At which pressure does the lattice parameter c of B2PN (P3m1) come to 4.836 Å, within 0.001 Å? This was determined from PBEsol calculations in VASP. Calculations can be carried out at 0, 1.5, 3 and 4.5 GPa only.

Starting at 4.5 GPa, the result is 4.829 Å. The value so far is too low. Since pressure usually shortens the lattice parameters, the next run uses 1.5 GPa, which gives 4.844 Å. A straight line through the last two runs reaches the target at about 3.1 GPa. The nearest available setting is 3 GPa, which gives 4.836 Å. The target of 4.836 Å is thus met within tolerance, and the search stops here.